Which share of Ga replaced by In gives GaS (single layer) the lattice parameter a we want?

For GaS (single layer), the aim is a lattice parameter a of 3.64 Å, within 0.01 Å. The question is what share of Ga replaced by In gets there, and PBE calculations in GPAW answer it. Runs are possible at 0, 25, 50, 75 and 100 %, and at no other settings.

The first run, at 25 %, gives 3.70 Å. The value is above the target. With a single point the direction is unclear, so the next run is at 50 %, giving 3.76 Å.

Moving that way only made things worse. On the other side, at 0 %, the value is 3.64 Å. With that, the target of 3.64 Å is met within the tolerance after three runs.

All the runs mentioned so far appear in the table below, listed in the order in which they were made.

```
share replaced (%),a (Å)
25,3.70
50,3.76
0,3.64
```